This memo tracks a search over 9 crystals of two elements. Target minimum direct gap: 3.901 eV, within 0.200 eV. Runs use WC in ABINIT 10.8.3, one crystal at a time. All geometries come from a prior relaxation with LDA.

Candidates and their known mean atomic mass:

\begin{tabular}{lrr}
\hline
candidate & structure & mean atomic mass (u) \\
\hline
AlN & NiAs type & 20.49 \\
GaP & R-3m & 50.35 \\
AlN & wurtzite & 20.49 \\
GaP & wurtzite & 50.35 \\
SiO2 & rutile & 20.03 \\
GaP & zinc blende & 50.35 \\
ZrO2 & fluorite & 41.07 \\
SnO2 & rutile & 50.24 \\
HfO2 & rutile & 70.16 \\
\hline
\end{tabular}

Guide for the choice: among crystals of two elements, a higher mean atomic mass has mostly come with a smaller minimum direct gap in earlier results.

Start: GaP (wurtzite), with a minimum direct gap of 1.358 eV. Too low. We choose AlN (NiAs type), with a lower mean atomic mass of 20.49 u. It gives 5.397 eV. Above target. Next candidate: ZrO2, whose mean atomic mass is higher at 41.07 u. Result: 3.827 eV. This crystal fits the target 3.901 eV. The search ends here, after three runs.